The strain along [010] under uniaxial stress is varied until the volume per atom of WMoSe2S2 (Cm) lies within 0.01 Å³ of 18.47 Å³. The volume per atom is obtained with PBE+D3(BJ) in GPAW 26.7.0. Only the settings -0.8, 0, +0.8 and +1.6 % are available for calculation.

A first calculation at 0 % gives 18.56 Å³. The search has so far given a value that is too high. We used the fact that stretching a crystal usually gives it more volume to choose the next setting. That setting is −0.8 %. The result is 18.47 Å³. This result matches the target of 18.47 Å³ within the tolerance. The search ends here, after two runs.